From a set of 13 crystals of two elements, a crystal with a minimum optical phonon frequency of 55.04 cm⁻¹, within 7.00 cm⁻¹, is to be found. For this, PBEsol calculations in the unnamed code are carried out on one candidate after another.

The table below lists the bulk modulus of each candidate, as obtained in earlier calculations.

\begin{tabular}{lr}
\hline
candidate & bulk modulus (GPa) \\
\hline
GePb (wurtzite) & 42 \\
Nb5V2 (C2/m) & 182 \\
Zr3C2 (P-3m1) & 150 \\
In3Te4 (Fd-3m) & 42 \\
Co3Pt (Cu3Au type) & 236 \\
LiTi2 (P6\_3/mmc) & 74 \\
VNi2 (Immm) & 238 \\
CoCu (WC type) & 197 \\
W2Ge3 (I4/mmm) & 198 \\
Ta3W5 (Im-3m) & 279 \\
AlAs (wurtzite) & 72 \\
MoP2 (Cmc2\_1) & 191 \\
Al3Cu5 (Cmmm) & 142 \\
\hline
\end{tabular}

Earlier results show a trend for crystals of two elements: those with a higher bulk modulus mostly have a higher minimum optical phonon frequency. Candidates are chosen with this in mind.

1. The first crystal taken up is GePb, and its minimum optical phonon frequency is found to be 20.07 cm⁻¹.
2. To bring the result up, a candidate with a higher bulk modulus is needed. The next calculation is for LiTi2, with a bulk modulus of 74 GPa, and gives 40.27 cm⁻¹.
3. As the value is too low, a candidate with a higher bulk modulus is selected, namely Al3Cu5, with 142 GPa. Its result is 106.27 cm⁻¹.

The search was closed after three runs. The range in which the sought bulk modulus should lie, 74 GPa to 142 GPa, was inferred from the accumulated results and the guiding rule. No untried candidate falls within it. The closest result was 40.27 cm⁻¹, obtained for LiTi2.